Among 9 crystals that contain indium, I want the one whose elastic constant C11 comes to 201.7 GPa within 6.0 GPa. The elastic constant C11 is calculated with MACE-MPA-0 in MACE, candidate by candidate.

The formation energy of every candidate is known from earlier calculations. I list them here.

```json
[
  {"candidate": "In3Pd8Bi (P-6m2)", "formation energy (eV/atom)": -0.43},
  {"candidate": "GdSc2InO6 (P-3m1)", "formation energy (eV/atom)": -3.04},
  {"candidate": "YAlGaInO6 (R3)", "formation energy (eV/atom)": -2.59},
  {"candidate": "Ga2In3Sb4As (R3m)", "formation energy (eV/atom)": -0.12},
  {"candidate": "In2Ni3Cu3 (R-3m)", "formation energy (eV/atom)": -0.01},
  {"candidate": "Al4InSb5 (R3m)", "formation energy (eV/atom)": -0.15},
  {"candidate": "ScIn2BiO6 (P-3m1)", "formation energy (eV/atom)": -2.03},
  {"candidate": "In5P3N2 (R3m)", "formation energy (eV/atom)": 0.02},
  {"candidate": "InCoNiCu (F-43m)", "formation energy (eV/atom)": 0.16}
]
```

Earlier results for crystals that contain indium show that those with a higher formation energy mostly have a lower elastic constant C11. I use this to choose the next candidate.

Run 1 is Al4InSb5, giving 83.8 GPa. That is below the target. I move to a lower formation energy and take ScIn2BiO6 (-2.03 eV/atom), which gives 204.6 GPa. This is the crystal I was looking for, and the search ends after two runs.